This search covers 12 crystals that contain gallium. The target is a density of 18.318 g/cm³, with a tolerance of 0.200 g/cm³, and I calculate the candidates singly with PET-MAD-S 1.6 in UPET. For every candidate I already have the mean atomic mass, given in this table.

| candidate | structure | mean atomic mass (u) |
|---|---|---|
| GaInCu2O4 | P-3m1 | 46.95 |
| Al3GaIn2P6 | P31m | 47.18 |
| GaPt3 | Cu3Au type | 163.74 |
| Nb6AlGa | Pm-3 | 81.77 |
| Ga6Sb3As2P | Pm | 80.37 |
| Ga5P4N | Imm2 | 48.65 |
| GaBSbAs | Pmm2 | 69.30 |
| Al5GaAs6 | P3m1 | 54.51 |
| NbGaC2 | P-3m1 | 46.66 |
| NaGaF4 | R-3m | 28.12 |
| AlGa2N3 | Cc | 34.74 |
| GaPd | CsCl type | 88.07 |

To choose the next candidate, I relied on earlier results for crystals that contain gallium: in these, a higher mean atomic mass mostly comes with a higher density. Starting with Al5GaAs6, I get 3.948 g/cm³ for the density. Since the result is too low, I moved to GaPt3, whose mean atomic mass is higher at 163.74 u. The result is 18.205 g/cm³. This crystal is the one that matches the target of 18.318 g/cm³, so the search is complete.